To find the share of Te replaced by S that brings the lattice parameter b of W3MoTe4Se4 (Pm) to 3.25 Å within 0.01 Å, a series of PBE+D3(BJ) calculations was run in VASP. Calculations are, however, available only at 0, 25, 50, 75 and 100 %, so the answer must be drawn from these settings alone.

We begin at 0 %, which gives 3.39 Å.

At the extreme setting tried first, the value came out too high. This leaves only the settings on one side of it, and of these 25 % is the next to be tried, yielding 3.34 Å.

A straight line through the last two runs reaches the target at about 70 %. The nearest available setting is 75 %, which gives 3.26 Å.

With the target met to within the tolerance, nothing further is required.

All the runs discussed in this section are collected below, in order of execution.

| share replaced (%) | b (Å) |
|---|---|
| 0 | 3.39 |
| 25 | 3.34 |
| 75 | 3.26 |